Finding a crystal with a target maximum zone-centre phonon frequency without LO shift among crystals that contain tin

The task: find, among 11 crystals that contain tin, a crystal whose maximum zone-centre phonon frequency without LO shift comes within 30.00 cm⁻¹ of 229.69 cm⁻¹. MACE computes one candidate after the other with MACE-MPA-0.

Earlier calculations already give the mean nearest-neighbour distance of each candidate, listed below.

<table>
<tr><th>candidate</th><th>structure</th><th>mean nearest-neighbour distance (Å)</th></tr>
<tr><td>Ba3CdSn4O12</td><td>Pmm2</td><td>2.1881</td></tr>
<tr><td>SiGeSn2O8</td><td>Cmmm</td><td>1.8802</td></tr>
<tr><td>BaSnTeO2</td><td>P4/mmm</td><td>2.5789</td></tr>
<tr><td>Zr3Sn3N8</td><td>R3</td><td>2.0831</td></tr>
<tr><td>Ba2GeSnO6</td><td>P4/mmm</td><td>2.1592</td></tr>
<tr><td>Ca2HfSnO6</td><td>P4/mmm</td><td>2.2030</td></tr>
<tr><td>BaSr2Sn3O9</td><td>Cmmm</td><td>2.2228</td></tr>
<tr><td>SnPb2Te4</td><td>Ama2</td><td>2.9273</td></tr>
<tr><td>Ge2Sn2Te3Se</td><td>P4/mmm</td><td>3.0239</td></tr>
<tr><td>VSi4SnC4</td><td>Imm2</td><td>1.9921</td></tr>
<tr><td>GeSnO4</td><td>F-43m</td><td>1.7748</td></tr>
</table>

The search draws on a trend in earlier results for crystals that contain tin. Those with a larger mean nearest-neighbour distance mostly show a lower maximum zone-centre phonon frequency without LO shift. For GeSnO4, the first candidate, the calculation returns 919.82 cm⁻¹. Too high. We turn to SnPb2Te4, whose mean nearest-neighbour distance is larger at 2.9273 Å, and obtain 163.84 cm⁻¹. Since the value lies below the target, we choose BaSnTeO2 for its smaller mean nearest-neighbour distance, 2.5789 Å. Its result is 218.30 cm⁻¹. This is the crystal the search is after, found after three runs.